**Finding the right pressure for a chosen lattice parameter a in Zn2GaAgO4 (P2/m)**

The goal is a lattice parameter a of 5.325 Å for Zn2GaAgO4 (P2/m), give or take 0.006 Å. The question is what pressure gets there. We use PBEsol calculations in VASP 6.6.1 to find out. Runs were possible at a fixed set of settings only. These were 0, 2, 4 and 6 GPa.

We start at 0 GPa. The result is 5.406 Å. The current value is too high. Here the physics helps, since pressure usually shortens the lattice parameters. The next setting is therefore 4 GPa. It gives 5.342 Å.

A straight line through the last two runs hits the target at about 5.1 GPa. The nearest available setting is 6 GPa. It gives 5.314 Å. Between 4 GPa and 6 GPa there are no other settings to try. Their results fall on either side of 5.325 Å, but neither is close enough. The nearer one is 6 GPa, which gives 5.314 Å. A straight line between the two results crosses the target at about 5.2 GPa.